## Finding the pressure that gives NaLiTa2Ge2O10 (C2) a chosen lattice parameter b

At which pressure does the lattice parameter b of NaLiTa2Ge2O10 (C2) reach 8.839 Å, within 0.007 Å? Calculations with PET-OMAD-S in UPET 0.3.1 answer this. Runs can only be done at 0, 2, 4 and 8 GPa.

The first run, at 0 GPa, gives 8.983 Å.

The current result is too high, and pressure usually shortens the lattice parameters. The search therefore continues with 4 GPa, which gives 8.912 Å.

By a linear estimate from the last two runs, the target lies at about 8.1 GPa. The next run uses the nearest setting, 8 GPa, and gives 8.839 Å.

This result is close enough to the target, so no further run is needed.